This search asks which strain along [1-100] under uniaxial stress gives HfNb2Mo3N6 (P3m1) a transverse strain of -0.35 %, within 0.08 %. The calculations are done with r2SCAN in VASP. Runs can be done at -3, -1.5, +1.5 and +3 %, but not at any setting in between or beyond.

At +3 %, the first result is -0.78 %. The current result is too low. Given that a crystal that is stretched in one direction usually shrinks across it, the setting +1.5 % is the sensible next step, and it yields -0.40 %. This result is close enough, so no further runs are needed.